Which of 9 crystals of space group Cm has an effective electron mass of 0.493 mₑ, within 0.020 mₑ? The effective electron mass is calculated for one candidate at a time with PBEsol in SIESTA 5.4.2.

The table lists the minimum direct gap of every candidate, taken from earlier calculations.

| candidate | minimum direct gap (eV) |
|---|---|
| Sc2AlN3 | 2.2 |
| Zr3HfO8 | 4.6 |
| Sr2ZrHfO6 | 3.8 |
| Rb2IBrO6 | 1.9 |
| ScGa3O6 | 2.6 |
| AlIn3P4 | 1.2 |
| Mg5HgTe2Se3S | 1.5 |
| Ba2SrTi3O9 | 2.3 |
| Al4GaSb5 | 1.1 |

The choice of candidate follows a pattern seen earlier for crystals of space group Cm. Where the minimum direct gap is larger, the effective electron mass is mostly larger as well.

1. The first candidate is Zr3HfO8, with an effective electron mass of 2.314 mₑ.
2. Since the value exceeds the target, AlIn3P4 follows, with a smaller minimum direct gap of 1.2 eV. It yields 0.096 mₑ.
3. Based on a straight line through the last two values, the target lies at a minimum direct gap of approximately 1.8 eV. The closest candidate not yet calculated is Rb2IBrO6, at 1.9 eV, and its result is 0.386 mₑ.
4. The last two results, joined by a straight line, reach the target at a minimum direct gap of about 2.2 eV. Next comes Sc2AlN3, the closest left at 2.2 eV, which gives 0.555 mₑ.

No crystal meeting the condition was found in four runs. Taken together with the guiding rule, the results narrow the wanted minimum direct gap to the interval between 1.9 eV and 2.2 eV. The untried candidates all lie outside it, so the search ends. The closest value obtained was 0.555 mₑ, for Sc2AlN3.